The maximum zone-centre phonon frequency without LO shift of Mg4Te3S (Cm) is to be brought to 306.9 cm⁻¹, within 0.7 cm⁻¹, by choice of the biaxial strain in the (001) plane. Runs at several settings are calculated with PET-OMAD-S in UPET. Runs may be carried out at -1.5, -0.75, 0, +0.75 and +1.5 %, and at no other settings.

The search is started at +0.75 %, where 299.2 cm⁻¹ results. Too low a value is found, but one run does not show the direction. A second run at +1.5 % gives 295.8 cm⁻¹. The last two runs are joined by a straight line, which meets the target at about -0.95 %. The nearest setting, -0.75 %, gives 306.5 cm⁻¹. This result is accepted, as it falls within the tolerance of the target. The search required three runs.